For Nb4AsP3 (C2), we look for the shear strain between [001] and [010] that gives a mean nearest-neighbour distance of 2.507 Å within 0.001 Å, using LDA calculations in GPAW. We restrict the calculations to the settings 0, +1.5, +3 and +4.5 %, since the setup admits no others.

Starting at 0 %, we find 2.510 Å. With the first setting at the edge of the range and its value too high, the search has only one direction to go. It proceeds to +3 %, which gives 2.501 Å. A straight line through the two latest runs points to about +1.0 %. The closest available setting, +1.5 %, returns 2.506 Å. This lies within the tolerance, and the search ends after three runs.